Locating a target effective electron mass for MoSe2 (P6_3/mmc) by scanning the biaxial strain in the (0001) plane

This work finds, by LDA calculations with CP2K, the biaxial strain in the (0001) plane for which the effective electron mass of MoSe2 (P6_3/mmc) equals 0.485 mₑ to within 0.005 mₑ. The accessible settings are limited to -3, -2, -1 and 0 %.

Starting from 0 %, the result is 0.517 mₑ.
Starting from the outermost setting produced a result that was too high. This leaves one side of the range, and −2 % is tried next, giving 0.451 mₑ.
Following a straight line through the latest pair of runs points to roughly −1.0 %. The calculation at −1 % returns 0.482 mₑ.
This lies within the tolerance of the target, so the search ends after three runs.